A target density among crystals with the half-Heusler structure

Which of 12 crystals with the half-Heusler structure reaches a density of 7.965 g/cm³, within 0.100 g/cm³? We answer this with AM05 in VASP, calculating one candidate at a time. The mean atomic mass is available in advance for every candidate and appears in the table below.

\begin{tabular}{lr}
\hline
candidate & mean atomic mass (u) \\
\hline
ScAuSn & 120.2 \\
MnPtSb & 123.9 \\
MgAuSb & 114.3 \\
FeNiSb & 78.8 \\
LiMgSb & 51.0 \\
MnNiSb & 78.5 \\
TiPdGe & 75.6 \\
NbNiSi & 59.9 \\
YPtSb & 135.2 \\
ZrPdGe & 90.1 \\
ScAuSi & 90.0 \\
NiMoSi & 60.9 \\
\hline
\end{tabular}

For crystals with the half-Heusler structure, earlier results link a higher mean atomic mass to a higher density in most cases, and the choice of the next candidate follows this trend.

First, we calculate FeNiSb and obtain 8.236 g/cm³. Since the value is too high, we move to a lower mean atomic mass and calculate TiPdGe (75.6 u), which yields 7.418 g/cm³. Too low, so we choose MnNiSb, whose mean atomic mass is higher at 78.5 u. Its result is 7.962 g/cm³. That matches the target of 7.965 g/cm³ within the tolerance, and the search ends after three runs.